r2SCAN+D3(BJ) calculations in the unnamed plane-wave code are used to find at which pressure the lattice parameter c of H3SeC4 (P2_1/c) equals 7.336 Å, within 0.030 Å. Calculations can be carried out only at the following settings: 0, 2, 3 and 4 GPa.

Starting at 0 GPa, the result is 7.845 Å. Physically, pressure usually shortens the lattice parameters. The value so far being too high, the next run uses 2 GPa and produces 7.443 Å. The last two runs, joined by a straight line, put the target near 2.5 GPa. 3 GPa is the closest available setting and gives 7.337 Å. This is within the tolerance of the target, and the search ends.